This entry records the search for the biaxial strain in the (0001) plane at which the band gap of W3MoSe7S (P3m1) reaches 1.92 eV, within 0.01 eV. Each run is a PBE0@PBE calculation performed in GPAW. The structural parameters on which these values rest were obtained in an earlier relaxation with rev-vdW-DF2. Calculations are available only at the following settings: -1, 0, +1 and +2 %.

A first calculation at −1 % returns 1.97 eV.

At the extreme setting used first, the value was too high. This leaves only the settings on one side to be tried. The run at +1 % gives 1.92 eV. The deviation from the target is within the tolerance, and the search stops here.